## GaN (zinc blende): finding the share of Ga replaced by Al that gives a chosen density

The task is to find the share of Ga replaced by Al that gives GaN (zinc blende) a density of 6.1 g/cm³, to within 0.1 g/cm³. The density is calculated with PBEsol in the unnamed code. Only the settings 0, 37.5, 50, 75 and 100 % can be computed.

The first run, at 75 %, gives 4.0 g/cm³.
The value falls short of the target. To learn the direction, we try 100 %, which gives 3.2 g/cm³.
A straight line through the last two runs reaches the target at about 9 %. The nearest available setting is 0 %, and it gives 6.1 g/cm³.
This meets the target of 6.1 g/cm³ within the tolerance. The search stops after three runs.